**Finding the biaxial strain in the (0001) plane that gives Pb6As3P (R-3m) a chosen volume per atom**

Calculations with PBE in VASP 6.6.1 are used to find the biaxial strain in the (0001) plane at which the volume per atom of Pb6As3P (R-3m) comes to 34.074 Å³, within 0.020 Å³. The available runs cover 0, +0.5, +1 and +1.5 % and nothing in between.

At 0 %, the first calculation yields 33.936 Å³. So far the result is too low, and stretching a crystal usually gives it more volume. That points the search toward +0.5 %, where the value becomes 34.061 Å³. This lies close enough to the target to end the search.